The aim is to find which of 8 crystals that contain hafnium has a bulk modulus of 377.6 GPa, within 3.0 GPa. The bulk modulus is calculated for one candidate at a time, with SevenNet-l3i5 in SevenNet.

The candidates are listed below together with their volume per atom. Each value is taken from earlier calculations.

| candidate | structure | volume per atom (Å³) |
|---|---|---|
| KLaHf2O6 | P4/mmm | 14.03 |
| ZrHf2SnO8 | Cmmm | 12.86 |
| ZrHf4SnO12 | I222 | 25.19 |
| HfTiMo2 | P2/m | 17.37 |
| HfV3N4 | P4/mmm | 9.56 |
| Ba2HfVO6 | P4/mmm | 13.96 |
| Hf3NbO8 | C222 | 14.11 |
| ZrHf2C2N | P-3m1 | 12.54 |

The choice of candidates rests on earlier results for crystals that contain hafnium. In these, the bulk modulus is mostly lower where the volume per atom is larger.

ZrHf2C2N is calculated first. The result is 234.8 GPa.

A result that is too low calls for a smaller volume per atom. The candidate HfV3N4 has 9.56 Å³. It yields 376.9 GPa.

This value is within the tolerance. The search thus ends after two runs with this crystal.